# Selection of crystals of space group Pmmm with a given Debye temperature

Using PET-OMat-S in UPET, the Debye temperature of 12 crystals of space group Pmmm is calculated one candidate at a time until one lies within 9.0 K of 276.8 K.

Earlier calculations give the volume per atom for every candidate, as shown in the following table.

```
candidate    volume per atom (Å³)
AlFeNiIr                   12.774
NiPdPtRu                   13.924
Fe3CoNi5Pt3                12.070
Co2CuPt                    12.472
FeCoNiPd                   12.300
CoAgPdPt                   15.054
HfTi2V2Si3                 14.889
AlCoNiPt                   12.646
TiAlCoAg                   14.759
NiRu3                      13.114
HfCrGa4                    16.666
VCr3C4                      8.571
```

For crystals of space group Pmmm, earlier results indicate that the Debye temperature is mostly lower where the volume per atom is larger. The choice of candidates follows this.

We start with FeCoNiPd, which gives 427.2 K. This lies above the target. With its larger volume per atom of 13.924 Å³, NiPdPtRu is calculated next and gives 351.9 K. A linear estimate from the last two results places the target near a volume per atom of 15.544 Å³. The closest remaining candidate is CoAgPdPt, at 15.054 Å³, with 278.9 K. This result lies within the tolerance, so this crystal is the one looked for.